Which of 14 crystals that contain mercury has an effective electron mass of 0.383 mₑ, to within 0.020 mₑ? To answer this, candidates are calculated one after another with LAK in VASP. The crystal structures used in these calculations had previously been relaxed with r2SCAN.

The minimum direct gap of each candidate is known from earlier calculations and is listed below.

| candidate | structure | minimum direct gap (eV) |
|---|---|---|
| Zn2Cd3HgSe6 | Cm | 1.117 |
| MgHg3S4 | Pm | 0.847 |
| AgHgAsS3 | Cc | 1.769 |
| Zn2Cd3HgTe6 | Cm | 0.948 |
| Zn4HgTe5 | I-4 | 1.445 |
| MgHg7O8 | Cm | 0.518 |
| ZnHgTeSe | P3m1 | 0.317 |
| Sr2HgB2O6 | R-3m | 2.082 |
| CdHgSeS | P3m1 | 0.468 |
| BaHgGeSe4 | Ama2 | 1.816 |
| Na2HgSiO4 | C222_1 | 2.135 |
| Be4HgTe5 | I-4 | 2.601 |
| Mg4HgTe5 | I-4 | 2.333 |
| ZnCdHg2Te4 | Pmm2 | 0.440 |

Among crystals that contain mercury, a larger minimum direct gap has in earlier results mostly gone with a larger effective electron mass, and the selection is guided accordingly.

The search begins with Be4HgTe5, which gives 1.339 mₑ. This is too high, so a crystal with a smaller minimum direct gap is taken next. The choice is CdHgSeS, with a minimum direct gap of 0.468 eV, and it gives 0.062 mₑ. A straight line through the last two results puts the target at a minimum direct gap of about 1.004 eV. Of the remaining candidates, Zn2Cd3HgTe6 comes closest, at 0.948 eV, and gives 0.090 mₑ. Since the result is too low, the search moves to a larger minimum direct gap. The candidate Zn4HgTe5, whose minimum direct gap is 1.445 eV, gives 0.102 mₑ. The value is below the target. A larger minimum direct gap is therefore sought, and Sr2HgB2O6 (2.082 eV) is calculated next, giving 0.395 mₑ. Accordingly, this is the crystal sought, and the search is concluded.